The goal is to find the biaxial strain in the (001) plane at which the band gap of BAs (zinc blende) comes to 1.1 eV, give or take 0.1 eV. The tool for this is PBEsol, run in ABINIT. The calculations could be run only at 0, +1, +2 and +3 %.

We start at +1 %. The result is 0.9 eV.

Too low, then. One point alone does not reveal the direction, so the next run is at 0 %. It returns 1.1 eV. That counts as a match for 1.1 eV. The search stops after two runs.